We look for a crystal with a formation energy of -0.5450 eV/atom, within 0.0500 eV/atom, among 10 crystals of space group Fmm2 that contain nitrogen. Candidates are calculated one at a time with PET-MAD-S 1.6, using UPET. The table below lists the mean nearest-neighbour distance of every candidate, taken from earlier calculations.

| candidate | mean nearest-neighbour distance (Å) |
|---|---|
| Ta4C3N | 2.24 |
| K2Na2Pb2P3N | 2.59 |
| Ta4CN3 | 2.22 |
| Sc6GaInN8 | 2.08 |
| WMo3N4 | 2.17 |
| Ta2W2C3N | 2.21 |
| K2Na2Pb2PN3 | 2.47 |
| Ta2W2CN3 | 2.20 |
| TaNb7N8 | 2.23 |
| Al2GaBN4 | 1.74 |

In earlier results for crystals of space group Fmm2 that contain nitrogen, the mean nearest-neighbour distance and the formation energy mostly rise together, so that a larger mean nearest-neighbour distance tends to mean a higher formation energy. The candidates are picked with this in mind.

First, Al2GaBN4 is calculated, giving -1.1229 eV/atom. This is too low, so the next candidate has a larger mean nearest-neighbour distance: Sc6GaInN8, whose mean nearest-neighbour distance is 2.08 Å. It gives -1.6165 eV/atom. Against expectation, Sc6GaInN8 lies further from the target. The mean nearest-neighbour distance alone does not decide the outcome, so the search goes on. Since the value is too low, the next choice is K2Na2Pb2PN3, with a larger mean nearest-neighbour distance of 2.47 Å. The result is 0.2921 eV/atom. A linear estimate puts the target at a mean nearest-neighbour distance of about 2.30 Å. Of the remaining crystals, Ta4C3N comes closest with 2.24 Å, and its calculation gives -0.5923 eV/atom. This crystal meets the requirement, and the search ends here.